We want the biaxial strain in the (100) plane that brings the volume per atom of Ga2SbAs (P-4m2) to 25.437 Å³, allowing 0.040 Å³ either way. Calculations with PET-OMAD-S+D3(BJ) in UPET settle this. The settings we can compute are limited to 0, +0.75, +1.5 and +2.25 %.

We start at 0 %, which gives 24.653 Å³. So far the result is too low. We know that stretching a crystal usually gives it more volume, and that points the search toward +1.5 %. The run with +1.5 % gave 25.173 Å³. A linear estimate based on the last two runs gives about +2.26 %. The closest available choice is +2.25 %, which yields 25.447 Å³. That is inside the tolerance for a target of 25.437 Å³, so we stop after three runs.